The aim is to find, among 10 crystals of space group R-3m that contain sulfur, a crystal whose minimum direct gap is within 0.10 eV of 3.50 eV. Each candidate is calculated in turn with r2SCAN in VASP. Before the calculations, each structure was relaxed with PBE. The table gives the known mean atomic mass of each candidate.

| candidate | mean atomic mass (u) |
|---|---|
| Zr3PtS8 | 60.44 |
| HfSn3S8 | 65.92 |
| Rb2Al2SO3 | 38.12 |
| ZrSn3S8 | 58.65 |
| Cs2Al2SO3 | 49.98 |
| Sr2SO | 55.82 |
| K2Al2SO3 | 26.53 |
| CsLaS2 | 83.98 |
| NaYS2 | 44.00 |
| Cd2SeS | 83.96 |

For crystals of space group R-3m that contain sulfur, earlier results indicate that the minimum direct gap is mostly smaller where the mean atomic mass is higher. This guides the choice.

1. We start with Cd2SeS, whose minimum direct gap comes out as 0.34 eV.
2. Since the result is too low, we turn to a lower mean atomic mass and take NaYS2 (44.00 u). It gives 3.56 eV.

This crystal matches the target of 3.50 eV within tolerance and is the one sought, found after two runs.